This search concerns MgHgSe2 (R3m). We want its volume per atom to come to 28.385 Å³, within 0.050 Å³, by choosing the biaxial strain in the (0001) plane. Each setting is calculated with PBE in Quantum ESPRESSO. The runs are limited to -1.6, -0.8, 0, +0.8 and +1.6 %.

At 0 %, the first run gives 28.786 Å³.
The result so far is too high. We know that stretching a crystal usually gives it more volume. So the next run uses -0.8 %. It gives 28.519 Å³.
The last step went the right way but not far enough. So we go further, to -1.6 %. It gives 28.253 Å³.
The target, 28.385 Å³, falls between the results for -1.6 % and -0.8 %. No setting lies between these two. Neither result is close enough. The best available is -1.6 %, which gives 28.253 Å³. Linear interpolation puts the target at about -1.20 %.

Here are all of these runs in one table. The first row is the earliest run.

| strain (%) | volume per atom (Å³) |
|---|---|
| 0 | 28.786 |
| -0.8 | 28.519 |
| -1.6 | 28.253 |